# Finding a target density within crystals of two elements

Which of 9 crystals of two elements has a density of 10.43 g/cm³, within 0.40 g/cm³? Candidates are calculated one by one with PBEsol in VASP. Already at hand is the mean atomic mass of every candidate:

| candidate | structure | mean atomic mass (u) |
|---|---|---|
| TiPt | CsCl type | 121 |
| Ti3Ga | Fm-3m | 53 |
| PdTe | P4_2/m | 117 |
| SiO2 | Fd-3m | 20 |
| AlCd | CsCl type | 70 |
| TiSi | CsCl type | 38 |
| Rh3Se8 | R-3 | 85 |
| Si4Sn | C2 | 46 |
| Hf5Nb | Pmm2 | 164 |

The choice rests on earlier results for crystals of two elements. There, the density is mostly higher where the mean atomic mass is higher.

1. AlCd comes first, with a density of 5.84 g/cm³.
2. Below target, so TiPt is chosen for its higher mean atomic mass of 121 u. It yields 13.03 g/cm³.
3. A straight line through the last two results puts the target at a mean atomic mass of about 103 u. Closest among those left is PdTe (117 u), which gives 8.22 g/cm³.

No match was found. Given the rule that guided the search and the values found so far, the mean atomic mass of the wanted crystal should fall between 117 u and 121 u. Every untried candidate lies outside that range. The nearest value came from PdTe, at 8.22 g/cm³.